We search 13 crystals that contain gallium for a band gap of 2.79 eV, allowing 0.05 eV either way. One candidate at a time, the band gap is calculated with PBE in Quantum ESPRESSO.

The table below gives the formation energy for each candidate, taken from earlier calculations.

| candidate | structure | formation energy (eV/atom) |
|---|---|---|
| Al6GaAs7 | R3m | −0.4679 |
| GaIn2Tl2Sb5 | Imm2 | −0.0173 |
| Al2GaIn4P7 | R3m | −0.3481 |
| YGaO3 | C2/m | −2.7009 |
| AlGa5Sb3P3 | P3m1 | −0.2286 |
| Ga2Cd3Pt3 | Pmm2 | −0.2450 |
| Ga7InAs3P5 | Cm | −0.3649 |
| Al2Ga3AsP4 | R3m | −0.4838 |
| LiTi2GaO6 | P4/mmm | −2.0652 |
| Al3Ga2BiAs4 | R3m | −0.3054 |
| GaSbAsP | R3m | −0.0166 |
| Ga2SbP | R-3m | −0.0118 |
| MgGa2SiO6 | P-6m2 | −1.9616 |

Earlier results for crystals that contain gallium show that those with a higher formation energy mostly have a smaller band gap. We use this to guide the choice among the candidates.

1. We begin with GaIn2Tl2Sb5, which gives 0.00 eV.
2. The value lies below the target, so we turn to YGaO3, whose formation energy of −2.7009 eV/atom is lower. It comes out at 2.80 eV.

This crystal matches the target of 2.79 eV, so the search ends after two runs.